We seek the pressure at which ZnS (P6_3mc) has a minimum direct gap of 2.73 eV, to within 0.01 eV, and determine it with r2SCAN calculations in the unnamed code. Only a discrete set of settings can be examined here, namely 0, 1.5, 3 and 4.5 GPa.

The search starts at 1.5 GPa, where the calculation gives 2.81 eV.
This is too high, and a single run does not tell us in which direction to move, so a second run is made at 4.5 GPa. It gives 2.97 eV.
Drawing a straight line through the last two results, we expect the target at about 0.0 GPa. The closest setting we can use is 0 GPa. It gives 2.73 eV.
With this result inside the tolerance, the search is complete. It took three runs.